Task: among 13 crystals that contain germanium, locate one whose density lies within 0.3 g/cm³ of 7.6 g/cm³. Each candidate gets its own PET-OMat-S calculation in UPET.

For guidance we list the known mean atomic mass of each candidate:

```
candidate    structure  mean atomic mass (u)
Ti3V3Si2Ge       P-62m                  47.2
Si8GeC7             Pm                  23.8
HfSi3Ge2C2        Amm2                  54.0
PdGe              Pnma                  89.5
Fe6SiGeSn          P-6                  61.6
Pd5PtSiGe2          Pm                 100.1
SrGe2        CdI2 type                  77.6
LiPd2Ge        Heusler                  73.1
WSiGe             Cmcm                  94.9
Ni3MoSi2Ge2         Pm                  59.2
FeRhGe           P-62m                  77.1
W2SiGe3             Cm                 102.3
Si4GeC3         P6_3mc                  27.6
```

Among crystals that contain germanium, a higher mean atomic mass mostly goes with a higher density, according to earlier results. The search uses this to pick candidates.

The calculation for HfSi3Ge2C2, our first pick, gives 5.4 g/cm³. Since the value is too low, we try FeRhGe, which has a higher mean atomic mass (77.1 u). Result: 9.0 g/cm³. A straight line through the last two results puts the target at a mean atomic mass of about 68.1 u. Of the candidates left, LiPd2Ge comes nearest (73.1 u) and gives 8.6 g/cm³. Since the value is too high, we try Fe6SiGeSn, which has a lower mean atomic mass (61.6 u). Result: 7.7 g/cm³. That matches 7.6 g/cm³, and the search ends with this crystal after four runs.